### A search of crystals that contain cadmium for a prescribed transverse speed of sound

This section searches 12 crystals that contain cadmium for a transverse speed of sound of 1.96 km/s within 0.05 km/s, calculating one candidate at a time with CHGNet 0.3.0 in the chgnet package. The volume per atom of each candidate is known from earlier calculations and is listed in the following table.

```json
[
  {"candidate": "La2CdNiO6 (R-3)", "volume per atom (Å³)": 12.9},
  {"candidate": "CdAg (WC type)", "volume per atom (Å³)": 19.6},
  {"candidate": "CdTe (zinc blende)", "volume per atom (Å³)": 36.5},
  {"candidate": "BaCd2P2 (P-3m1)", "volume per atom (Å³)": 26.4},
  {"candidate": "MgCd2O3 (P3m1)", "volume per atom (Å³)": 15.5},
  {"candidate": "Mg3CdO4 (Pm)", "volume per atom (Å³)": 13.5},
  {"candidate": "Mg3Cd (Cu3Au type)", "volume per atom (Å³)": 22.0},
  {"candidate": "Mg2Cd3Se5 (I-4m2)", "volume per atom (Å³)": 29.0},
  {"candidate": "Cd3Pd (Cu3Au type)", "volume per atom (Å³)": 19.3},
  {"candidate": "MgCdCu4O6 (Cm)", "volume per atom (Å³)": 12.5},
  {"candidate": "Zn2CdO3 (Cmc2_1)", "volume per atom (Å³)": 13.8},
  {"candidate": "CaCdCo4O8 (F-43m)", "volume per atom (Å³)": 11.0}
]
```

The selection relies on a trend found earlier for crystals that contain cadmium: a larger volume per atom mostly accompanies a lower transverse speed of sound.

The first candidate is MgCdCu4O6, whose transverse speed of sound comes out as 1.23 km/s. The result falls short of the target. The next candidate is therefore CaCdCo4O8, whose volume per atom is smaller at 11.0 Å³. Its result is 1.97 km/s. The crystal sought has thereby been found, after two runs in total.